At which share of Bi replaced by Sb does the density of Bi3As5Te6 (Pm) reach 6.444 g/cm³, within 0.030 g/cm³? We answer this with MACE-MPA-0 calculations in MACE. The calculations are limited to a fixed set of settings, namely 0, 33.3, 66.7 and 100 %.

The search begins at 0 %, with a result of 6.872 g/cm³. With the first run already at an end of the range and its value too high, there was just one direction left to go. Moving that way to 66.7 % gave 6.447 g/cm³. This meets the tolerance, and the search ends here, having taken two runs in total.